Search over biaxial strain in the (100) plane for a set mean nearest-neighbour distance in TiNb2N3 (Immm)

Runs with PBEsol in VASP are used to pin down the biaxial strain in the (100) plane at which the mean nearest-neighbour distance of TiNb2N3 (Immm) equals 2.148 Å, to within 0.003 Å. We can run at -3, -1.5, 0, +1.5 and +3 % and at no other settings.

Starting at 0 %, the result is 2.130 Å.

Because stretching a crystal usually moves its atoms apart, and the current value is too low, +3 % is the setting to try next. It gives 2.154 Å.

Since the results at 0 % and +3 % bracket the target, we try +1.5 %, which lies between them, and get 2.147 Å.

Inside the tolerance, so no further runs are needed. Three runs in all.